The aim is to find the pressure at which LiNbS2 (P6_3/mmc) has a volume per atom of 15.2 Å³, within 0.1 Å³. Each run is a PBE calculation in VASP. A run can be set up at 0, 2, 4 and 8 GPa, but not at any other setting.

The search starts at 0 GPa. The result is 15.9 Å³. So far the result is too high. It is known that pressure lowers the volume per atom. This points to 2 GPa as the next setting, which gives 15.5 Å³. Drawing a straight line through the last two results puts the target near 3.5 GPa. The next run is at 4 GPa, the nearest setting available, and gives 15.2 Å³. This is within the tolerance. The search is complete.